Finding the share of V replaced by W at which Ti3V2Si3 (P6_3/mcm) reaches a chosen formation energy

We wish to determine the share of V replaced by W that brings the formation energy of Ti3V2Si3 (P6_3/mcm) to -0.657 eV/atom, to within 0.010 eV/atom. The calculations are made in GPAW 26.7.0 with r2SCAN. It should be kept in mind that runs are possible at 0, 25, 50, 75 and 100 % and at no other settings.

We begin at 25 % and obtain -0.755 eV/atom.

We are below the target, and from one result we cannot yet tell the direction. We therefore calculate at 75 % as well, with the result -0.654 eV/atom. The result meets the target of -0.657 eV/atom within the tolerance, and no further runs are needed.